Which of 12 crystals that contain arsenic has an effective hole mass of 0.67 mₑ, within 0.02 mₑ? The effective hole mass is calculated with LDA in Quantum ESPRESSO, one candidate at a time. All calculations use structures previously relaxed with PBE. The table lists the band gap for each candidate, taken from earlier calculations.

```
candidate,structure,band gap (eV)
Al2AsP,R3m,1.304
Ga5As2P3,R3m,0.589
AlCuAsBr,I2_12_12_1,0.933
Al3AsP2,Pmm2,1.179
BAs,wurtzite,1.084
AlGa2As2P,I-4m2,0.865
Al4As3P,P3m1,1.512
Al3In3SbAs3P2,P31m,0.391
PbSbAsO6,P312,1.882
AlIn2AsP2,P3m1,0.578
Al4AsP3,Amm2,1.230
Al3As2P,I-4m2,1.378
```

The choice draws on earlier results for crystals that contain arsenic: there, a larger band gap usually comes with a larger effective hole mass.

The search starts with AlGa2As2P, which gives 0.13 mₑ. A larger band gap should raise the result, so PbSbAsO6 (1.882 eV) follows and gives 0.67 mₑ. This crystal is the one sought, and the search ends.